Tuning Al2B2PN3 (Pmm2) to a chosen density by varying the pressure

For Al2B2PN3 (Pmm2), we look for the pressure at which the density comes to 2.46 g/cm³ within 0.01 g/cm³. All runs use rev-vdW-DF2 and are done in VASP. Runs can be done at 0, 0.5, 1 and 2 GPa, but not at any setting in between or beyond.

We start at 2 GPa and get 2.59 g/cm³. The value we have is too high, and we know that pressure raises the density. That points us to 0.5 GPa. This run gives 2.50 g/cm³. A straight line through the last two runs reaches the target at about -0.17 GPa. The nearest available setting is 0 GPa, which gives 2.46 g/cm³. This lies within the tolerance, and we stop here after three runs.